We want the strain along [010] under uniaxial stress at which Ta2O5 (Cmmm) has a transverse strain of 0.6 %. A tolerance of 0.1 % is allowed. The runs use PET-OMAD-S in UPET. The setting is limited to a fixed set. It can take -2, -1, +1 and +2 %, and nothing in between.

Starting at +1 % gives -0.3 %. The current result is too low. We know that a crystal that is stretched in one direction usually shrinks across it. So we move to -1 %. The result there is 0.3 %. The linear estimate from the last two runs is about -2.0 %. We take -2 %, the closest available setting. The result is 0.6 %. That is close enough to 0.6 %. We stop here.